Which of 15 crystals of space group P-6m2 has a shear modulus of 93.6 GPa within 3.0 GPa? Candidates are calculated one after the other with SevenNet-l3i5 in SevenNet.

Values of volume per atom for each candidate, from earlier calculations, are listed below.

| candidate | volume per atom (Å³) |
|---|---|
| Ca2Sc2As2C | 23.05 |
| Ba2Sc2As2C | 26.88 |
| Sr2Sc2As2C | 24.97 |
| Ni5CuRu | 11.49 |
| La2HSeSF | 19.84 |
| Ni2AuSn | 16.89 |
| W2MoN3 | 10.40 |
| ZnCr4SnC2 | 12.02 |
| TiNbCo6 | 11.89 |
| AlGaIn2O6 | 11.63 |
| Zn3AsP | 20.61 |
| NbVC2 | 12.31 |
| Hf6BiSb | 22.23 |
| TaVN2 | 9.99 |
| Ti2S2O | 15.71 |

The selection uses a trend from earlier results for crystals of space group P-6m2: where the volume per atom is larger, the shear modulus is mostly lower.

1. First run: La2HSeSF, with a shear modulus of 37.3 GPa.
2. Since the value is below the target, TaVN2 is chosen next for its smaller volume per atom of 9.99 Å³. It yields 92.8 GPa.

With 92.8 GPa, TaVN2 meets the target. No further candidates are calculated.